To identify which of 12 sulfur-doped crystals has a change in volume per atom of -1.72 % within 0.30 %, we compute the change in volume per atom of individual candidates sequentially with r2SCAN+rVV10 in VASP.

The following table gives the distance to the site's neighbours of the candidates, taken from previous calculations.

```
candidate    crystal structure                     defect  mean distance to neighbours (Å)
MoPI                    P6_3mc  S-doped, cell of 24 atoms                           2.4097
IrRuBr6                  P-31m  S-doped, cell of 24 atoms                           2.1838
PbSe                 rock salt  S-doped, cell of 32 atoms                           3.0153
ReNCl4                      I4  S-doped, cell of 24 atoms                           2.0657
WMoTe2Se2                 P3m1  S-doped, cell of 36 atoms                           2.4232
BSbN2                     P3m1  S-doped, cell of 32 atoms                           1.9751
GeSb2Te2Se2                R3m  S-doped, cell of 28 atoms                           2.9710
BN                       P-6m2  S-doped, cell of 36 atoms                           1.8770
GaB3P2N2                    Cm  S-doped, cell of 32 atoms                           1.9093
InBr                      Cmcm  S-doped, cell of 24 atoms                           2.8321
Sc2Ge2Te5                P-3m1  S-doped, cell of 36 atoms                           2.8031
RuBr3                 P6_3/mcm  S-doped, cell of 24 atoms                           2.1879
```

Earlier results for sulfur-doped crystals show that those with a larger distance to the site's neighbours mostly have a smaller change in volume per atom. This tendency guides the choice of candidates.

1. Calculation of the change in volume per atom of S-doped ReNCl4, the first candidate, gives 5.49 %.
2. The value lies above the target. The next candidate, S-doped Sc2Ge2Te5, has a larger distance to the site's neighbours of 2.8031 Å and gives -1.48 %.

With this result, the desired crystal has been found after two runs in total.